Finding the biaxial strain in the (0001) plane that gives SnSeS (P3m1) a chosen minimum direct gap

Using PBE+D3(BJ) in GPAW 26.7.0, we vary the biaxial strain in the (0001) plane for SnSeS (P3m1) until its minimum direct gap comes to 1.038 eV, within 0.030 eV. Keep in mind that runs can be done only at -1.6, -0.8, 0, +0.8 and +1.6 %.

The search begins with a run at -1.6 %, which gives 1.410 eV. Starting from an extreme setting gave a value that is too high. That leaves settings on one side only, and the next run, with -0.8 %, gives 1.393 eV. Still short of the target, so we move on to 0 %, which gives 1.242 eV. A straight line through the two latest results hits the target at about +1.08 %. The closest setting is +0.8 %, with a result of 1.042 eV. This result is close enough to 1.038 eV, so we stop here.

For reference, here are all the runs in the order they were carried out.

```
strain (%),minimum direct gap (eV)
-1.6,1.410
-0.8,1.393
0,1.242
0.8,1.042
```